# The Debye temperature of crystals that contain nitrogen: a targeted search

The target is a Debye temperature of 770.2 K, within 10.0 K, among 12 crystals that contain nitrogen. The Debye temperature is obtained for one candidate at a time from PBEsol calculations in GPAW. Values of the volume per atom, known from earlier calculations, are tabulated below for all candidates.

```
candidate	structure	volume per atom (Å³)
ZnSiN2	P3m1	10.46
ZrHfCN	P4/mmm	12.04
ZnSiN2	R-3m	8.56
In3As2N	I-4m2	23.16
TiN	rock salt	9.33
HfMoN2F2	P-4m2	10.77
ZnSnN2	P3m1	13.44
Y3InN	Pm-3m	21.49
TaRuN	P4/nmm	11.80
Ti2SiGeN4O2	P1	14.80
ZrTiSi2N4O2	P1	14.38
VRuN	P4/nmm	10.32
```

Among crystals that contain nitrogen, a larger volume per atom has mostly gone with a lower Debye temperature in earlier results, and the search makes use of this. The first candidate is ZrHfCN, whose Debye temperature comes out as 628.2 K. As the value falls short of the target, the next candidate is chosen with a smaller volume per atom. This is ZnSiN2 (R-3m) (8.56 Å³), which yields 764.8 K. The result matches the target of 770.2 K, so this is the crystal that was looked for.